## SrCd2Sb2 (P-3m1): biaxial strain in the (10-10) plane required for a target volume per atom

We seek the biaxial strain in the (10-10) plane at which the volume per atom of SrCd2Sb2 (P-3m1) reaches 31.75 Å³ within 0.05 Å³, using calculations with PBE in VASP. Calculations are available only at 0, +0.75, +1.5 and +2.25 %.

At +2.25 %, the first run yields 32.38 Å³.

As stretching a crystal usually gives it more volume and the result so far is too high, the search moves to +0.75 %, giving 31.74 Å³.

This lies within tolerance, so the search stops after two runs.